Calculations with PBE in GPAW determine at which biaxial strain in its plane the minimum direct gap of SbAsTe2S (single layer) reaches 0.947 eV within 0.004 eV. Calculations are available only at -2, -1, 0, +1 and +2 %.

We start at 0 %, which gives 0.977 eV. The value is too high. Since a single run gives no direction, a second run follows at +2 %, giving 0.926 eV. From a straight line through the last two results, the target lies at about +1.2 %. We run at +1 %, the nearest setting available, and obtain 0.947 eV. This meets the target within tolerance, which ends the search.

The following table collects all runs from the preceding description, in the order in which they were made.

\begin{tabular}{lr}
\hline
strain (\%) & minimum direct gap (eV) \\
\hline
0 & 0.977 \\
2 & 0.926 \\
1 & 0.947 \\
\hline
\end{tabular}